Our question is this: which biaxial strain in the (001) plane brings the strain normal to the plane of Mg2Cd6Se5S3 (Cm) to -2.161 %, to within 0.200 %? To find out, we run calculations with PBE in VASP. We can only run the calculations at the following settings: -2, -1, +1 and +2 %. Values in between are not available.

The first run, at -1 %, gives 1.089 %.
So far the value is too high. Here some physics helps: a crystal that is stretched in a plane usually gets thinner across it. Following that, we try +2 % and get -2.167 %.
Good, that lies within the tolerance of the target value. The search ends here.